The aim is to find the volume per atom at which GaAs (zinc blende) has a band gap of 1.43 eV, within 0.03 eV. The runs use r2SCAN+D3(BJ) in VASP 6.6.1. The possible settings are 21.234, 21.686, 22.59 and 23.041 Å³. Values between them were not calculated.

A first calculation at 21.686 Å³ yields 1.33 eV. This falls short of the target. A second run is needed to find the direction. At 23.041 Å³, the value is 0.84 eV. A linear estimate from the last two runs puts the target near 21.41 Å³. The closest setting is 21.234 Å³, which gives 1.50 eV. The search found no setting within the tolerance. The target of 1.43 eV falls between the results for 21.234 Å³ and 21.686 Å³. No setting lies between these two. The best result is that for 21.234 Å³, 1.50 eV. A linear estimate puts the target at about 21.42 Å³.